**Mean nearest-neighbour distance of Hf2GeSnO6 (single layer) as a function of biaxial strain in its plane**

Runs in SevenNet with SevenNet-0 are used to find the biaxial strain in its plane at which the mean nearest-neighbour distance of Hf2GeSnO6 (single layer) comes to 2.0747 Å, to within 0.0005 Å. The available settings are 0, +0.5, +1 and +1.5 %, and no others.

At 0 %, the first calculation gives 2.0673 Å. +0.5 % is tried next because the value so far is too low and stretching a crystal usually moves its atoms apart. The result is 2.0709 Å. The last two runs, joined by a straight line, point to about +1.03 %. The run is made at +1 %, the nearest setting, and gives 2.0744 Å. That is within the tolerance, so the search ends here.